The question here is at which biaxial strain in the (0001) plane the in-plane stress of GaInSbP (P3m1) reaches 2.237 GPa, within 0.300 GPa, and we answer it with LDA calculations in CP2K 2026.2. What we have to work with is a fixed set of settings, namely -2.4, -1.2, +1.2 and +2.4 %.

We start at -2.4 %, which gives -3.703 GPa. The value so far is too low, and since more stretching needs more tensile stress, the next setting to try is -1.2 %, which gives -1.777 GPa. Following a straight line through the last two results lands us near +1.3 %. Running at the closest setting, +1.2 %, we get 1.623 GPa. Since the last step went the right way without reaching the target, +2.4 % is next, and it gives 3.093 GPa. The target of 2.237 GPa lies between the results for the neighbouring settings +1.2 % and +2.4 %, and since there is nothing available between them and neither result is within the tolerance, no setting meets the target. The closest is +1.2 %, with 1.623 GPa. A straight line between the two would hit the target at about +1.7 %.